The task is to find, among 8 crystals of space group P4/mmm, a crystal with a degree of spin polarisation near the Fermi level of 99.4 %, give or take 1.0 %. Calculations with r2SCAN+rVV10, carried out in VASP 6.6.1, are made for one candidate after another. It should be kept in mind that the geometries come from a prior relaxation with PBE.

The following table gives the known mean atomic mass of each candidate.

```
candidate  mean atomic mass (u)
FePt                      125.5
FeNiO2                     36.6
Sr2ZrRuO6                  46.4
FeNi                       57.3
FePd                       81.1
Ba2RuSnO6                  59.0
Mn2ZnNi                    58.5
BaSrRu2O6                  52.3
```

In earlier results for crystals of space group P4/mmm, a higher mean atomic mass has mostly been accompanied by a lower degree of spin polarisation near the Fermi level. We use this trend to decide which of the candidates to examine.

1. We start with FePt, for which the calculation gives 54.8 %.
2. That result is too low, so a crystal with a lower mean atomic mass comes next: Ba2RuSnO6, whose mean atomic mass is 59.0 u. It gives 68.8 %.
3. Because the last value is too low, the next candidate should have a lower mean atomic mass. FeNiO2, at 36.6 u, is chosen and yields 100.0 %.

Because this result meets the target of 99.4 % within the tolerance, this crystal is the one the search was after.